For MoSeS (single layer), the film height should reach 3.30 Å, within 0.01 Å. The biaxial strain in its plane needed is found with SCAN in VASP. The choice is limited to -3, -1.5, 0, +1.5 and +3 %, since runs are possible only there.

Starting at 0 %, the value is 3.35 Å.

A second run is needed to find the direction, as the value is too high. At +1.5 % it gives 3.31 Å. The search therefore ends, since the result is within the tolerance.